**Using the pressure to reach a given volume per atom for TaWTe3S (P3m1)**

Using VASP with rev-vdW-DF2, we search for the pressure at which the volume per atom of TaWTe3S (P3m1) equals 22.130 Å³ within 0.100 Å³. The set of available settings is limited to 0, 2, 4 and 6 GPa.

We start at 2 GPa, which gives 22.981 Å³. At this stage the value is too high. We know that pressure lowers the volume per atom, so we move to 4 GPa and obtain 22.188 Å³. This is within the tolerance, so the search stops here.